The task is to find, among 14 crystals that contain silicon, one whose band gap is 0.7 eV to within 0.1 eV. Each candidate is calculated in turn with MS2 in GPAW 26.7.0.

Earlier calculations provide the mean nearest-neighbour distance for all candidates, listed here.

| candidate | mean nearest-neighbour distance (Å) |
|---|---|
| Ni3Si (Cu3Au type) | 2.45 |
| Mg4SiGe (P4/mmm) | 2.74 |
| BeSiAs2 (I-42d) | 2.28 |
| LiAlSi (half-Heusler) | 2.56 |
| SrSiO3 (cubic perovskite) | 1.99 |
| NiSi2 (fluorite) | 2.34 |
| ZrNb2PdSi4 (Pm) | 2.49 |
| SiGe (zinc blende) | 2.40 |
| Si3N4 (Fd-3m) | 1.81 |
| Si3Ge (P-4m2) | 2.37 |
| CoNi3Si2Ge2 (Pm) | 2.29 |
| SiSnC2 (P-4m2) | 1.98 |
| Ca3SiO (Pm-3m) | 2.55 |
| SrGaSiH (P3m1) | 2.13 |

Among crystals that contain silicon, a larger mean nearest-neighbour distance has mostly gone with a smaller band gap in earlier results. This tells us where to look first. For ZrNb2PdSi4, our first candidate, the calculation gives 0.0 eV. That is too low, so we turn to a crystal with a smaller mean nearest-neighbour distance: NiSi2, with 2.34 Å. It gives 0.0 eV. Since we are below the target, we move to a smaller mean nearest-neighbour distance. The candidate is SrGaSiH (2.13 Å), and it gives 0.8 eV. So this crystal fits the target within the tolerance, and we stop here.